I tried to determine the biaxial strain in the (0001) plane at which Bi2TeSe (P3m1) reaches a volume per atom of 31.52 Å³, allowing a deviation of 0.04 Å³. All runs were done with PBE+D3(BJ) in VASP. My calculations are limited to the settings -1, 0, +1 and +2 %.

I began with a run at 0 %, which gave 31.24 Å³. The value so far was too low. Since stretching a crystal usually gives it more volume, I moved to +1 %, which gave 31.51 Å³. That is close enough to the target of 31.52 Å³, and the search ended after two runs.